The task is to find, among 12 crystals that contain scandium, a crystal with an effective electron mass of 0.476 mₑ give or take 0.080 mₑ. We work through the candidates one by one, using LDA in SIESTA 5.4.2. For the geometry, we relied on structures that had already been relaxed with PBEsol. Here are the values of minimum direct gap for the candidates, known from earlier calculations.

| candidate | minimum direct gap (eV) |
|---|---|
| Sc3AlO6 (R3) | 4.4 |
| Sc2SiGeO7 (Cm) | 4.5 |
| ScInC3N6 (R3c) | 2.6 |
| YSc3In2N6 (C2/m) | 0.6 |
| YScInN3 (P3m1) | 2.0 |
| Y2ScInN4 (R3m) | 1.4 |
| ScAlGa2N4 (P-42m) | 3.0 |
| YSc4InN6 (Pm) | 0.4 |
| MgScGaO4 (Imma) | 3.3 |
| ScTaSn2O6 (Pmm2) | 2.2 |
| Mg2ScTaO6 (Pmm2) | 2.5 |
| Sc2GaN3 (P-3m1) | 1.9 |

Earlier results show that, for crystals that contain scandium, the effective electron mass is mostly larger where the minimum direct gap is larger. This is the rule we use to pick candidates. The first candidate is ScInC3N6, and its effective electron mass comes out at 1.009 mₑ. The value lies above the target, so we turn to Sc2GaN3, whose minimum direct gap of 1.9 eV is smaller. It comes out at 0.382 mₑ. Drawing a straight line through the last two results, we expect the target near a minimum direct gap of 2.0 eV. The closest remaining candidate is YScInN3, at 2.0 eV, which gives 0.453 mₑ. This is the crystal we were looking for.